Which of 10 crystals that contain oxygen has a bulk modulus of 107.9 GPa, within 4.0 GPa? Candidates were calculated one at a time using PBEsol in the unnamed code. The table below records the volume per atom of each candidate, as obtained in earlier calculations.

| candidate | structure | volume per atom (Å³) |
|---|---|---|
| Sr2MnInO5F | Pmmm | 12.760 |
| Ca2In2O5 | Pmm2 | 15.387 |
| BaInIO2 | Cmcm | 25.165 |
| WO3 | Cmcm | 13.921 |
| SiCO4 | C222_1 | 10.159 |
| CaIn2O4 | spinel | 14.211 |
| Sc2SeO2 | I4/mmm | 14.410 |
| SnSiO4 | P-42_1m | 9.887 |
| Zn3CdSO3 | Pm | 14.741 |
| SiGePb6O2 | P4/mmm | 23.895 |

The choice was guided by earlier results for crystals that contain oxygen, among which a larger volume per atom mostly went with a lower bulk modulus. The initial candidate, Sr2MnInO5F, yielded a bulk modulus of 137.7 GPa. Since the value exceeded the target, Ca2In2O5 was chosen for its larger volume per atom of 15.387 Å³. The result was 92.7 GPa. Drawing a straight line through the last two points gave a volume per atom of about 14.500 Å³. Sc2SeO2, with 14.410 Å³, was nearest among those left and yielded 105.6 GPa. This crystal fulfilled the target, 107.9 GPa, and the search ended after three runs.